Among 11 crystals that contain scandium, the search is for one with a maximum zone-centre phonon frequency without LO shift of 281.02 cm⁻¹ within 20.00 cm⁻¹, using LDA calculations in SIESTA, one candidate at a time.

Each candidate's mean atomic mass, known beforehand, appears in the table below.

| candidate | mean atomic mass (u) |
|---|---|
| ScNiAs (half-Heusler) | 60 |
| YSc2N3 (C2/m) | 37 |
| ScNiP (half-Heusler) | 45 |
| ScNiBi (half-Heusler) | 104 |
| Sc2CN (R-3m) | 29 |
| LiSc2Rh (Heusler) | 50 |
| Sc2GaN3 (Immm) | 34 |
| ScBiTeSe2 (R3m) | 108 |
| ScNiSb (half-Heusler) | 75 |
| Sc3Hf (P-6m2) | 78 |
| ScGaN2 (P-4m2) | 36 |

Guiding the choice is a trend seen in earlier results for crystals that contain scandium, where a higher mean atomic mass mostly goes with a lower maximum zone-centre phonon frequency without LO shift. The search opens with ScBiTeSe2, which gives 246.71 cm⁻¹. The value lies below the target, so the search turns to a lower mean atomic mass and takes ScNiBi, at 104 u. This gives 224.35 cm⁻¹. This does not follow the rule of thumb: ScNiBi lies further from the target than before, so more than the mean atomic mass is involved. The search continues. Since the result is below the target, the next candidate has a lower mean atomic mass. The choice is Sc3Hf (78 u), which gives 204.63 cm⁻¹. Moving away from the target, the result for Sc3Hf goes against the rule of thumb, and the mean atomic mass is evidently not all that counts. The search goes on. With the result too low, ScNiAs is chosen for its lower mean atomic mass of 60 u. It yields 275.69 cm⁻¹. This crystal is the one the search was looking for, found after four runs.